Volume per atom of crystals that contain aluminium: search for a target value

The volume per atom was to come to 29.91 Å³, within 0.70 Å³, for one of 10 crystals that contain aluminium. The candidates were calculated singly with revPBE+D3(BJ) in the unnamed plane-wave code.

The candidates, with their mean atomic mass as already known:

```
candidate           mean atomic mass (u)
ScAlO3 (R-3c)                      23.99
AlGa2InAs4 (Pm)                    72.62
AlBiO3 (R-3c)                      56.79
AlInO3 (R-3c)                      37.96
LaAlO3 (R-3c)                      42.78
AlGa2InSbAs3 (Pm)                  78.47
AlGa2InSb3As (Pm)                  90.18
LuAlO3 (R-3c)                      49.99
AlGa2InSb2As2 (Pm)                 84.33
AlGa2InSb4 (Pm)                    96.04
```

Among crystals that contain aluminium, earlier results had shown that the volume per atom was mostly larger where the mean atomic mass was higher. The candidates were picked with this in mind.

1. First, AlGa2InSb2As2 was calculated: 26.75 Å³.
2. The value was below the target. A higher mean atomic mass was needed, and AlGa2InSb3As, at 90.18 u, gave 28.36 Å³.
3. By a straight line through the last two points, the target lay at a mean atomic mass of about 95.81 u. Among the remaining candidates AlGa2InSb4 was nearest (96.04 u) and gave 29.96 Å³.

This was the crystal that was sought, and the search stopped after three runs.